Determination of the pressure at which TlReS4 (I4_1/amd) attains a specified lattice parameter c

The aim is a lattice parameter c of 15.8403 Å (tolerance 0.0400 Å) for TlReS4 (I4_1/amd), to be reached by adjusting the pressure. All runs are carried out with VASP at the revTPSS level. The available settings are restricted to 0, 1, 2 and 3 GPa.

A first calculation is made at 1 GPa, with the result 16.2349 Å. A value that is too high has been obtained up to this point. Given that pressure usually shortens the lattice parameters, the next run is made at 2 GPa. The result is 16.0143 Å. The last two runs, joined by a straight line, put the target at roughly 2.8 GPa. The run is made at 3 GPa, the nearest available setting, and gives 15.8505 Å. The tolerance is met, and no further runs are needed. In all, three runs were made.